The question is which biaxial strain in the (0001) plane gives SnSeS (P3m1) a density of 5.12 g/cm³, allowing 0.01 g/cm³. It is settled by r2SCAN+D3(BJ) calculations in VASP. Runs exist for -0.5, 0, +0.5 and +1 % only.

At 0 %, the starting point, the result is 5.18 g/cm³. So far the result is too high, and stretching a crystal usually lowers its density. The search therefore moves to +1 %, which gives 5.12 g/cm³. That result meets the target of 5.12 g/cm³ within the tolerance, so no further runs are needed.